Which of 12 crystals of four elements has a minimum direct gap of 1.00 eV, within 0.09 eV? The minimum direct gap is calculated with rVV10 in the unnamed plane-wave code, one candidate at a time. We begin from earlier calculations, which give the following mean nearest-neighbour distance for the candidates.

```
candidate          mean nearest-neighbour distance (Å)
CaCdPF (P4/nmm)                                  2.555
TeH4CN2 (P2_1/c)                                 1.201
CaAlSiH (P3m1)                                   2.091
SnPbTeSe (R3m)                                   3.130
TaSn2BiO6 (Pmm2)                                 2.081
H4SeCN2 (P-42_1m)                                1.174
WMoSeS3 (P3m1)                                   2.462
AlGaS2Br2 (Pmm2)                                 2.469
Ge4TeSe2S (Pm)                                   2.584
NbPb2SbO6 (Pmm2)                                 2.075
WMo3Te7Se (P3m1)                                 2.735
SrAlSiH (P3m1)                                   2.123
```

Among crystals of four elements, a larger mean nearest-neighbour distance mostly goes with a smaller minimum direct gap, according to earlier results. We use this to choose the next candidate. For the first candidate, SnPbTeSe, the calculation gives 0.22 eV. Too low. A smaller mean nearest-neighbour distance should help, so the next candidate is CaCdPF, with a mean nearest-neighbour distance of 2.555 Å. It gives 1.07 eV. Its value matches the target of 1.00 eV within the tolerance, and the search stops after two runs.